Finding the pressure that gives ZnGeO2 (C2/m) a desired lattice parameter c

Using VASP with rev-vdW-DF2, we looked for the pressure at which ZnGeO2 (C2/m) attains a lattice parameter c of 9.843 Å, accepting results within 0.010 Å. Runs are available at 0, 1.5, 3, 4.5 and 6 GPa and at no other settings.

A first run at 0 GPa returns 10.184 Å. The value so far is too high. Since pressure usually shortens the lattice parameters, the next run moved to 1.5 GPa, which gave 10.057 Å. Following a straight line through the two most recent runs, we expect the target around 4.0 GPa. At 4.5 GPa, the nearest available setting, we obtain 9.871 Å. Since the previous step had not gone far enough, we moved further in the same direction, to 6 GPa, which gives 9.798 Å. The search ends without a match. Settings 4.5 GPa and 6 GPa are neighbours, and their results bracket the target of 9.843 Å without either falling within the tolerance. The closest is 4.5 GPa, with 9.871 Å. Interpolating linearly between them puts the target at roughly 5.1 GPa.